Our question is simple to state: what share of Se replaced by Bi brings the distance to the site's neighbours of HfTaSe4 (sheet) to 3.012 Å, to within 0.010 Å? Calculations with PBE in CP2K 2026.2 will tell us. Runs are available at 0, 4.17, 6.25 and 12.5 % and at no other settings.

We start at 0 % and get 2.649 Å. The value from the first run, made at the end of the range, is too low. The remaining settings all lie on one side, so 4.17 % comes next. It yields 2.985 Å. That was a step the right way but too small. Going on to 12.5 % gives 3.015 Å. That result is close enough to 3.012 Å, and we can stop.